Which thickness of a film with (100) faces gives SiO2 (rutile) a surface energy of 3.040 J/m², within 0.002 J/m²? We address this with BKS calculations in LAMMPS 22 Jul 2025. Calculations are available only at 4.2, 6.3, 8.4 and 10.5 Å.

The first run, at 6.3 Å, gives 3.019 J/m². The result lies below the target. A second run at 4.2 Å is needed to find the direction. It yields 2.903 J/m².

The change moved away from the target. The next run is on the opposite side, at 8.4 Å. This yields 3.040 J/m². This agrees with the target within the tolerance, and the search ends.

The runs described above are collected below in the order performed.

| thickness (Å) | surface energy (J/m²) |
|---|---|
| 6.3 | 3.019 |
| 4.2 | 2.903 |
| 8.4 | 3.040 |